Share of Sn replaced by Ge as a means to set the mean nearest-neighbour distance of YMn6Sn6 (P6/mmm)

The aim here is to find the share of Sn replaced by Ge that gives YMn6Sn6 (P6/mmm) a mean nearest-neighbour distance of 2.55 Å, within 0.01 Å. All runs use PBE, in VASP 6.6.1. The calculations cover only the settings 0, 16.7, 66.7, 83.3 and 100 %.

The search starts at 0 %. This gives 2.77 Å. Too high a result at the end of the range leaves only one direction open. The first run gave such a result. The next run therefore uses 16.7 %. It yields 2.71 Å. A straight line through the last two points crosses the target at about 61 %. The run at 66.7 %, the nearest setting, gives 2.65 Å. The direction was right, but the step was too small. A run further on, at 100 %, gives 2.55 Å. With this, the target is reached. Four runs were needed in total.